We searched 11 crystals of space group Fm-3m for a density of states near the Fermi level of 0.375 states/eV per atom within 0.030 states/eV per atom, running r2SCAN in the unnamed plane-wave code on one candidate at a time.

Each candidate's volume per atom, taken from earlier calculations, is given in the table.

| candidate | volume per atom (Å³) |
|---|---|
| Sr2TiFeO6 | 11.607 |
| LiOsGe2O6 | 11.115 |
| AlCu7 | 11.781 |
| Zr3Sn | 22.122 |
| MnFePt6 | 14.825 |
| ZrNbPb2O6 | 13.883 |
| InAg6Sn | 18.601 |
| Sc6In2O | 20.077 |
| Ba2RuSnO6 | 13.559 |
| ZrCuF6 | 16.119 |
| Ba2TiMoO6 | 12.961 |

Earlier results for crystals of space group Fm-3m showed that those with a larger volume per atom mostly had a higher density of states near the Fermi level, and this guided the choice. The first candidate was ZrCuF6, with a density of states near the Fermi level of 0.533 states/eV per atom. Too high: the next choice was MnFePt6, whose volume per atom was smaller at 14.825 Å³. The result was 0.683 states/eV per atom. Contrary to the rule of thumb, MnFePt6 took the result further from the target. The volume per atom alone did not decide the outcome, and we continued. Since the result was too high, we chose Sr2TiFeO6, with a smaller volume per atom of 11.607 Å³. It gave 0.142 states/eV per atom. A straight line through the last two results put the target at a volume per atom of about 12.993 Å³. Of those left, Ba2TiMoO6 came nearest, at 12.961 Å³, and gave 0.348 states/eV per atom. After four runs, Ba2TiMoO6 gave 0.348 states/eV per atom and met the target.